Looking through films with (11-20) faces for the right electron affinity

Among 13 films with (11-20) faces, we are looking for an electron affinity of 3.746 eV, within 0.080 eV, calculating one candidate after another with PBE+D3(BJ) in CP2K 2026.2. All geometries come from an earlier relaxation with PBE. For each candidate, the band gap is known from calculations done before. The values are:

| candidate | crystal structure | film | band gap (eV) |
|---|---|---|---|
| GaInAsN(11-20) | P3m1 | 3.8 Å | 1.7 |
| Ga3SbAs2(11-20) | P3m1 | 8.4 Å | 0.9 |
| AlBN2(11-20) | – | 9 Å, N at the surface | 2.5 |
| AlIn2As3(11-20) | P3m1 | 8.5 Å | 1.1 |
| KBrO3(11-20) | R3m | 12.1 Å | 4.1 |
| Ga2CS(11-20) | R3m | 8.8 Å | 0.7 |
| GaIn2SbAs2(11-20) | P3m1 | 6.6 Å | 0.4 |
| Al4GaAs5(11-20) | R3m | 4.1 Å | 1.9 |
| GaAlSb2(11-20) | R3m | 8.8 Å | 0.7 |
| GaInSbAs(11-20) | R3m | 4.4 Å | 1.3 |
| AlInO3(11-20) | R3c | 10.4 Å | 1.7 |
| HgZnTe2(11-20) | R3m | 6.8 Å | 1.0 |
| AlGaPN(11-20) | R3m | 5.3 Å | 0.7 |

We lean on earlier results for films with (11-20) faces, in which a larger band gap mostly goes together with a smaller electron affinity. The search opens with AlInO3(11-20). Its electron affinity is 5.025 eV. Too high. Going to a larger band gap, we tried KBrO3(11-20) (4.1 eV) and got 2.506 eV. A straight line through the last two results puts the target at a band gap of about 2.9 eV. Of the candidates left, AlBN2(11-20) comes closest, with 2.5 eV, and it gives 2.553 eV. The result is below the target, so the next pick has a smaller band gap. That is Al4GaAs5(11-20), with 1.9 eV, and it gives 3.762 eV. This crystal meets the target of 3.746 eV, which completes the search.